### Finding the shear strain between [001] and [110] at which CoSi2 (fluorite) reaches a wanted minimum optical phonon frequency

This search targets a minimum optical phonon frequency of 316.5 cm⁻¹ (within 0.6 cm⁻¹) for CoSi2 (fluorite), varying the shear strain between [001] and [110]. All runs use PBE in the unnamed code. Runs can be performed at 0, +1.5, +3 and +4.5 %, but not at any intermediate setting.

Starting at 0 %, we obtain 324.1 cm⁻¹. A value that is too high at an end setting leaves only one direction open. Moving that way, we try +1.5 % next and find 320.3 cm⁻¹. A linear estimate from the last two results points to about +3.0 %, so we run at +3 % and obtain 316.5 cm⁻¹. The result falls within the tolerance, and no further runs are needed.

For reference, all of these runs are collected below in the order they were carried out.

```
strain (%)  min. optical phonon at Γ (cm⁻¹)
0                                     324.1
1.5                                   320.3
3                                     316.5
```